### How to find the pressure that gives TaSiSnC (Pmm2) a wanted volume per atom

At which pressure does the volume per atom of TaSiSnC (Pmm2) reach 16.669 Å³, within 0.090 Å³? We answer this with calculations using PBEsol in SIESTA. Runs are available at 0, 5, 10 and 20 GPa and at no other settings.

To begin, we try 5 GPa. The result is 16.038 Å³.

It helps to recall that pressure lowers the volume per atom. With the value too low, this points us toward 0 GPa, which gives 16.619 Å³. That result is close enough to 16.669 Å³, and we can stop.